Which of 15 crystals that contain rubidium has a refractive index of 1.749, within 0.030? The refractive index is calculated with PBEsol in VASP 6.6.1, one candidate at a time. The candidates and their band gaps, as obtained in earlier calculations:

<table>
<tr><th>candidate</th><th>structure</th><th>band gap (eV)</th></tr>
<tr><td>Rb2SnBrCl5</td><td>I4mm</td><td>2.060</td></tr>
<tr><td>Rb2AgI3</td><td>P-3m1</td><td>2.302</td></tr>
<tr><td>RbLiSe</td><td>P4/nmm</td><td>2.374</td></tr>
<tr><td>RbInBr4</td><td>P2_1/c</td><td>1.866</td></tr>
<tr><td>RbK3Na4Te4</td><td>P-43m</td><td>2.000</td></tr>
<tr><td>Rb6Te2Se</td><td>Immm</td><td>1.853</td></tr>
<tr><td>RbBr</td><td>P6_3/mmc</td><td>4.112</td></tr>
<tr><td>CsRb3Cl4</td><td>Im-3m</td><td>4.915</td></tr>
<tr><td>RbAg2PS4</td><td>I-42m</td><td>1.151</td></tr>
<tr><td>RbBr</td><td>rock salt</td><td>4.218</td></tr>
<tr><td>CsRbAgSbCl6</td><td>F-43m</td><td>1.106</td></tr>
<tr><td>RbPF6</td><td>R-3</td><td>7.243</td></tr>
<tr><td>Rb2PdF6</td><td>Fm-3m</td><td>2.261</td></tr>
<tr><td>Rb2LiInCl6</td><td>Fm-3m</td><td>2.911</td></tr>
<tr><td>Rb6TeSe2</td><td>Immm</td><td>1.823</td></tr>
</table>

Earlier results for crystals that contain rubidium show that those with a larger band gap mostly have a lower refractive index. This guides the choice of candidates. Rb6TeSe2 comes first and gives 1.860. Too high, so next comes a crystal with a larger band gap: RbLiSe, at 2.374 eV. It gives 2.053. RbLiSe gives a result further from the target than its band gap would suggest. The band gap is not all that counts, and the search goes on. Since that is too high, RbBr (P6_3/mmc), with a larger band gap of 4.112 eV, is next. Result: 1.484. A straight line through the last two results gives a target band gap of about 3.303 eV. Rb2LiInCl6, at 2.911 eV, is the closest one left and yields 1.754. That is the crystal sought. Search complete after four runs.